The task is to find, among 12 crystals of space group Cm that contain arsenic, a crystal whose effective electron mass is 0.055 mₑ, within 0.010 mₑ. Each candidate is calculated in turn with PBEsol as implemented in Quantum ESPRESSO 7.5. The band gap of each candidate is known from earlier calculations and is listed in the following table.

```
candidate      band gap (eV)
Al3GaSb3As               0.4
Ga5InAs3P3               0.6
In7AsP6                  0.4
Ga3B3AsN5                0.6
Al3B3AsN5                1.1
Al3GaIn2As3P3            1.3
Ga3In3As2P4              0.3
Ga4As3P                  0.7
Ga3In2As3P2              0.4
Al3SbAsP                 0.8
Al2GaIn2As5              0.5
NaAsSe2                  0.7
```

In crystals of space group Cm that contain arsenic, as earlier results show, those with a larger band gap mostly also have a larger effective electron mass. The search is directed accordingly.

1. The search begins with Al3B3AsN5. Its effective electron mass is 0.539 mₑ.
2. With the result above the target, we continue with Ga3In3As2P4, whose band gap is smaller at 0.3 eV. It gives 0.043 mₑ.
3. Because this is too low, the search moves to Al3GaSb3As, a crystal with a larger band gap of 0.4 eV. Its result is 0.056 mₑ.

This crystal matches the target of 0.055 mₑ within the tolerance and is the one that was looked for.